The question is simple: for which pressure does the density of Ru (hcp) come to 12.81 g/cm³, within a margin of 0.02 g/cm³? Calculations with PBEsol in ABINIT supply the answer. Any answer has to come from a short list, since runs are available at 0, 2.5, 5, 7.5 and 10 GPa and nowhere in between.

Starting at 0 GPa, we obtain 12.58 g/cm³.

So far the value is too low. Since pressure raises the density, the next setting to try is 5 GPa, which gives 12.76 g/cm³.

A straight line through the last two runs reaches the target at about 6.4 GPa. The nearest available setting is 7.5 GPa, which gives 12.85 g/cm³.

No available setting hits the target. The neighbouring settings 5 GPa and 7.5 GPa bracket 12.81 g/cm³, yet both miss it by more than the tolerance allows. The nearest result comes from 7.5 GPa, with 12.85 g/cm³. Interpolating linearly between them puts the target at roughly 6.4 GPa.